## The ionisation energy of WTeSe (single layer) as a function of biaxial strain in its plane

I now ask what biaxial strain in its plane brings the ionisation energy of WTeSe (single layer) to 4.88 eV, allowing a tolerance of 0.01 eV. To find out, I carried out a series of PBE calculations in VASP 6.6.1. Calculations are available only at the following settings: 0, +0.75, +1.5 and +2.25 %.

I started the search at 0 %, where the value comes out as 4.81 eV. I began at one end of the range of settings, and the result there was too low. All remaining candidates lie on the opposite side, so the second run uses +1.5 %. It gives 4.88 eV. That is close enough to 4.88 eV, and the search is complete.